The goal is to find the biaxial strain in the (001) plane at which the minimum direct gap for NbO2 (I4_1/a) comes to 0.648 eV, within 0.007 eV. I ran r2SCAN calculations in VASP at several settings. Before these calculations, the structures had been relaxed with PBEsol, which is another method. Keep in mind that runs are only possible at -1.5, -0.75, 0, +0.75 and +1.5 %, so the answer has to be one of those settings.

First run: 0 %, giving 0.707 eV.

That's too high, and from one run there's no telling which way to go, so the second run is at +0.75 %. It gives 0.746 eV.

That moved the wrong way, so the next run is on the other side, at -0.75 %. It gives 0.676 eV.

A straight-line fit to the last two runs points to about -1.35 %. The nearest setting is -1.5 %, with a result of 0.646 eV.

Good enough, as it's inside the tolerance, and the search ends there.